To find where the volume per atom of Bi2TeSe2 (R-3m) comes to 31.35 Å³, within 0.10 Å³, we vary the share of Se replaced by S and calculate each setting with rVV10 in the unnamed plane-wave code. Each candidate setting must come from this list: 0, 25, 50, 75 and 100 %.

The search opens at 100 % with a result of 29.77 Å³. No setting lies past the first one, and that first run gives a value that is too low. The search therefore turns to the remaining side and tries 50 %, which produces 30.81 Å³. A linear estimate places the target around 24 %. We take the nearest setting, 25 %, and obtain 31.41 Å³. This result lies close enough to the target of 31.35 Å³, and the search ends after three runs.